### ZnCd4Se2S3 (Imm2): the share of Cd replaced by Mg that gives the wanted volume per atom

The aim is a volume per atom of 24.107 Å³ for ZnCd4Se2S3 (Imm2), within 0.080 Å³. The share of Cd replaced by Mg required is searched for with PBEsol in VASP. Calculations are available for 0, 37.5, 50, 87.5 and 100 % only.

The first calculation, at 87.5 %, results in 23.327 Å³. With the value too low and only one run available, the direction is unknown. A second run is therefore made at 50 %, giving 23.939 Å³. A straight line through the last two runs reaches the target at about 40 %. The nearest available setting, 37.5 %, gives 24.141 Å³. This meets the target: at 37.5 %, 24.141 Å³ is obtained, after three runs in all.

The table below gives every run in the order performed.

| share replaced (%) | volume per atom (Å³) |
|---|---|
| 87.5 | 23.327 |
| 50 | 23.939 |
| 37.5 | 24.141 |